The search covers 12 crystals that contain indium. The goal is a formation energy of -0.72 eV/atom, within 0.07 eV/atom. One by one, candidates get an r2SCAN+D3(BJ)-ATM calculation in the unnamed code.

The volume per atom of every candidate is already known from earlier calculations. Here they are.

\begin{tabular}{lrr}
\hline
candidate & structure & volume per atom (Å³) \\
\hline
In2Sn & antifluorite & 30.3 \\
In5As4P & I-4 & 27.6 \\
In2TeS & P3m1 & 31.2 \\
Sc4InN5 & I4/m & 11.5 \\
Ga3InTe2Se2 & P3m1 & 28.8 \\
InSe & P6\_3/mmc & 29.9 \\
In8Ge2Sb4SeS & Amm2 & 31.6 \\
GaIn3Sb2AsP & Pm & 29.0 \\
In4C3 & R-3m & 16.8 \\
GaInS2 & P-6m2 & 24.1 \\
ScIn2Cu3O6 & C2/m & 13.3 \\
YScInN3 & Imm2 & 12.8 \\
\hline
\end{tabular}

Among crystals that contain indium, a larger volume per atom mostly goes with a higher formation energy, according to earlier results. The search uses this to pick the next candidate.

First up is In2Sn, with a formation energy of 0.06 eV/atom. The result is above the target. We turn to a crystal with a smaller volume per atom: GaInS2, at 24.1 Å³. Its result is -0.77 eV/atom. This crystal is the one that was sought, and the search stops.